### The mean nearest-neighbour distance of GaSb (wurtzite) as a function of the biaxial strain in the (0001) plane

A search was made for the biaxial strain in the (0001) plane at which the mean nearest-neighbour distance of GaSb (wurtzite) equals 2.6555 Å to within 0.0020 Å, using r2SCAN as implemented in GPAW. Calculations are available only at -1, -0.5, 0, +0.5 and +1 %, so the search is confined to these settings.

At 0 %, the initial run yields 2.6474 Å. It is known that stretching a crystal usually moves its atoms apart. As the result so far was too low, the search continued with +1 %, yielding 2.6637 Å. According to a linear estimate from the last two runs, the target lies near +0.50 %. At +0.5 %, the nearest setting available, the calculation yields 2.6565 Å. This is close enough to the target of 2.6555 Å, and the search ended after three runs.